Searching crystals that contain silicon for a wanted mean nearest-neighbour distance

The goal here is to find, among 10 crystals that contain silicon, one with a mean nearest-neighbour distance of 2.4121 Å, within 0.0400 Å. Candidates were calculated one after another with PBE in SIESTA 5.4.2.

We already know the mean atomic mass for all candidates, as shown below.

| candidate | structure | mean atomic mass (u) |
|---|---|---|
| SiO2 | Fddd | 20.0 |
| HfCoNiSi2 | C2 | 70.5 |
| Pt2SiSn | Pmc2_1 | 134.2 |
| VPtSi | half-Heusler | 91.4 |
| YAgSi | P-62m | 75.0 |
| Ni3IrSi4 | R3 | 60.1 |
| NbWSi4 | P4/mmm | 64.8 |
| TaSi | I-4m2 | 104.5 |
| Hf2TiVSi4 | Pmmm | 71.0 |
| Si2GeN4 | P2_1/m | 26.4 |

For crystals that contain silicon, previous calculations suggest a simple rule: where the mean atomic mass is higher, the mean nearest-neighbour distance is mostly larger. The next candidate is picked accordingly. The first candidate is Hf2TiVSi4, whose mean nearest-neighbour distance comes out at 2.5983 Å. Since the value is too high, the next candidate should have a lower mean atomic mass. That is Ni3IrSi4, at 60.1 u, and it yields 2.3933 Å. That matches the target of 2.4121 Å, and the search ends with this crystal.